Using r2SCAN in VASP 6.6.1, we look for the pressure that brings the minimum direct gap of LiZnN (half-Heusler) to 1.39 eV, within 0.02 eV. The set of possible runs is fixed: 0, 5, 10 and 15 GPa.

Starting at 0 GPa, the result is 1.07 eV.

With the first run at the end of the available range and its result too low, the search can only move one way. Next is 10 GPa, which gives 1.39 eV.

This meets the target of 1.39 eV within the tolerance, so no further runs are needed.